This search looked for a longitudinal speed of sound of 7.3 km/s, within 0.1 km/s, among 8 crystals that contain zirconium. The longitudinal speed of sound was computed candidate by candidate with rigid-ion Morse in LAMMPS.

For all candidates, the mean atomic mass was known beforehand:

| candidate | mean atomic mass (u) |
|---|---|
| BaSrZrTiO6 (Pmmm) | 46 |
| ZrGeO4 (P4/nbm) | 38 |
| Zr2SiSnO8 (Cmm2) | 38 |
| Ba2Zr2Ge3O12 (R-3) | 46 |
| Sr4ZrO6 (R-3c) | 49 |
| Ba2ZrSnO6 (Fm-3m) | 58 |
| Zr2TiSiO8 (I-4m2) | 32 |
| Ba3SrZr4O12 (Im-3m) | 53 |

The choice of candidates followed a trend seen in earlier results for crystals that contain zirconium: where the mean atomic mass was higher, the longitudinal speed of sound was mostly lower.

First, ZrGeO4 was calculated. Its longitudinal speed of sound came out as 8.0 km/s. Above target, so the search moved to a higher mean atomic mass: BaSrZrTiO6 (46 u) gave 7.3 km/s. The search ended with BaSrZrTiO6, which gave 7.3 km/s and met the target.